### Finding a crystal with a target density of states near the Fermi level among crystals of space group P4/mmm

The task: among 10 crystals of space group P4/mmm, find one with a density of states near the Fermi level of 0.8 states/eV per atom, within 0.1 states/eV per atom. Each candidate takes an LDA calculation in PySCF, run one after another. The crystal structures were relaxed beforehand with another method, r2SCAN. The mean atomic mass of every candidate is already known:

```
candidate   mean atomic mass (u)
Rh2WMo                       121
Cd3SnTe2S2                    97
TaNb2AlW4                    141
NbAlRu2                       81
Li5HfAs2N                     42
NbAl3Mo4                      70
Ta3Ru                        161
Li5ZrAs2N                     32
Li5TiAs2N                     27
Li5MoAs2N                     33
```

Earlier results show a rule for crystals of space group P4/mmm: if the mean atomic mass is higher, the density of states near the Fermi level is mostly higher too. The choice follows this rule.

We start with Li5HfAs2N. Its density of states near the Fermi level comes out as 0.1 states/eV per atom. Too low. We pick a crystal with a higher mean atomic mass, TaNb2AlW4 (141 u), and get 0.9 states/eV per atom. So this is the crystal we wanted, found after two runs.